Finding the biaxial strain in the (0001) plane that sets the band gap of MoSe2 (P6_3/mmc)

At which biaxial strain in the (0001) plane does the band gap of MoSe2 (P6_3/mmc) reach 0.727 eV, within 0.007 eV? We answer this with LDA (VWN) calculations in FLEUR. Before the calculations, the structures were relaxed with PBE+D3(BJ). The available settings are -3, -1.5, 0, +1.5 and +3 %. No other settings can be run.

A first calculation at 0 % returns 0.685 eV.

The value is too low, but the direction is not yet known. A second run at -3 % gives 0.784 eV.

From the last two runs, a straight line hits the target at roughly -1.3 %. At -1.5 %, the closest setting, the result is 0.730 eV.

That is close enough to 0.727 eV. The search stops after three runs.

The runs appear below in the order in which they were done.

| strain (%) | band gap (eV) |
|---|---|
| 0 | 0.685 |
| -3 | 0.784 |
| -1.5 | 0.730 |